Goal for Te (P3_121): find the biaxial strain in the (0001) plane that gives a minimum direct gap of 0.64 eV, to within 0.01 eV. Runs are done in GPAW at the r2SCAN level. Runs can be done only at -1, 0, +1 and +2 %.

Starting at −1 %, the calculation gives 0.44 eV. With the first run at the end of the range and the result too low, the search can only go one way. +1 % comes next and gives 0.63 eV. Target reached, and the search ends after two runs.